The question here is at which strain along [001] under uniaxial stress the volume per atom of Mn3Ge (Pm-3n) reaches 11.144 Å³, within 0.008 Å³. I answer it with calculations using PBEsol in VASP 6.6.1. Runs are possible only at the following settings: -2, -1, 0, +1 and +2 %.

First run: at 0 %, the value is 11.167 Å³. So far the result is too high. It is known that stretching a crystal usually gives it more volume. That points to −1 % as the next setting, and it gives 11.127 Å³. The available settings do not allow a result within the tolerance of the target. The two neighbours −1 % and 0 % bracket the target of 11.144 Å³, but both miss it. The better of them is −1 %, with 11.127 Å³. Drawing a straight line between their results, the target is reached at about −0.6 %.